### Finding the pressure that gives WMoSe2S2 (P3m1) a chosen band gap

Goal: find the pressure at which the band gap of WMoSe2S2 (P3m1) equals 0.58 eV to within 0.01 eV. Method: WC calculations in ABINIT 10.8.3. All structures had first been relaxed with PBE+D3(BJ). The properties were then calculated with another method. For this question, the set of allowed settings is fixed: 0, 0.5, 1, 1.5 and 2 GPa.

The first setting tried is 0 GPa, which gives 0.68 eV. The result of the first run, made at the edge of the range of settings, was above the target. This leaves settings on one side only. Of these, 0.5 GPa is run next, with the result 0.65 eV. A linear estimate from the last two runs puts the target near 1.67 GPa. We use the closest available setting, 1.5 GPa. It gives 0.59 eV. This result is within the tolerance, and the search ends after three runs.

For reference, the runs described so far are given below in the order of calculation.

| pressure (GPa) | band gap (eV) |
|---|---|
| 0 | 0.68 |
| 0.5 | 0.65 |
| 1.5 | 0.59 |